The task is to pick, from 10 crystals of three elements, a crystal with a volume per atom of 12.30 Å³ within 0.20 Å³. We calculate the volume per atom with PBE+U in VASP, one candidate at a time.

The mean atomic mass of each candidate is already known and is listed below.

```
candidate,structure,mean atomic mass (u)
GdEr2Al2,Pnnm,109.1
SrNi3O4,R-3c,41.0
EuZn3Ru8,I4_1/amd,96.4
La4NiO7,C2/m,60.5
Fe2NiO4,I4_1md,33.5
CrCuF4,I4_1md,31.9
Mn9Ag2O19,C2/m,33.8
MnFe4O8,C2/m,31.3
Cr5Ag7O12,C2,50.3
Mn2Pb3O7,I4/mmm,70.3
```

For crystals of three elements, a higher mean atomic mass mostly goes with a larger volume per atom, as earlier results show. We use this to choose among the candidates.

1. The first candidate is EuZn3Ru8, and its volume per atom comes out as 15.78 Å³.
2. Being above the target, this points to a lower mean atomic mass, so we try La4NiO7 at 60.5 u. It yields 15.48 Å³.
3. The result is too high. Following the rule of thumb, we pick SrNi3O4, which has a lower mean atomic mass of 41.0 u, and obtain 12.20 Å³.

This settles the question: SrNi3O4 gives 12.20 Å³, close enough to 12.30 Å³, after three runs.